For NbCoGe (half-Heusler), the question is which share of Ge replaced by Si brings the effective electron mass to 1.68 mₑ, within 0.07 mₑ. Runs with r2SCAN in VASP settle it. Only a discrete set of settings can be examined here, namely 0, 25, 50, 75 and 100 %.

The first run, at 100 %, gives 0.23 mₑ. The first run used a setting at one end of the available range, and its value came out too low. Only the settings on one side of it therefore remain, and the next is 75 %, which gives 0.24 mₑ. The step was in the right direction but too short. A run further on, at 50 %, gives 0.25 mₑ. The direction was right but the distance too small. The next run, at 0 %, gives 1.67 mₑ. The target of 1.68 mₑ is thus met within the tolerance, and the search ends.